Problem: find the share of S replaced by Se for which the lattice parameter a of LuS (rock salt) is 5.4927 Å, within 0.0100 Å. Method: calculations with r2SCAN, carried out in the unnamed plane-wave code. Runs are possible at 0, 25, 50, 75 and 100 % and at no other setting.

The search begins with a run at 25 %, which gives 5.4261 Å. The value lies below the target, but from one run we cannot tell which way to move. A run at 0 % gives 5.3605 Å. A linear estimate based on the last two runs gives about 50 %. Running at the nearest setting, 50 %, yields 5.4886 Å. This meets the target of 5.4927 Å within the tolerance, and the search ends.